We require the pressure that brings the mean nearest-neighbour distance of WSi2 (I4/mmm) to 2.616 Å (tolerance 0.003 Å). Runs were made with SevenNet at the SevenNet-0 level. Only the settings 0, 4, 8, 12 and 16 GPa are available for calculation.

The initial run was made at 12 GPa and gave 2.584 Å.
It is known that pressure usually brings the atoms closer together. As the present value is too low, the next run uses 4 GPa, which returns 2.616 Å.
That lies within tolerance, and no further runs are needed.